### The biaxial strain in the (001) plane required for a set volume per atom in CsClO3 (Pnma)

For CsClO3 (Pnma), the volume per atom depends on the biaxial strain in the (001) plane. Using PBEsol in VASP 6.6.1, we search for the biaxial strain in the (001) plane that gives 22.9 Å³, within 0.1 Å³. Consider only 0, +1.2, +2.4 and +3.6 %, since runs at any other setting are not possible here.

Start with 0 %. The result is 22.1 Å³.

With the value too low, the next setting is chosen on the side indicated by the fact that stretching a crystal usually gives it more volume. This is +1.2 %, and the result is 22.3 Å³.

The value moved toward the target but did not reach it, so we continue to +2.4 %. The result is 22.6 Å³.

A linear estimate based on the last two runs gives about +3.6 %. At +3.6 %, the nearest available setting, the result is 22.9 Å³.

The value is accepted. In total, four runs were made.

The following table lists each run in turn, from first to last.

| strain (%) | volume per atom (Å³) |
|---|---|
| 0 | 22.1 |
| 1.2 | 22.3 |
| 2.4 | 22.6 |
| 3.6 | 22.9 |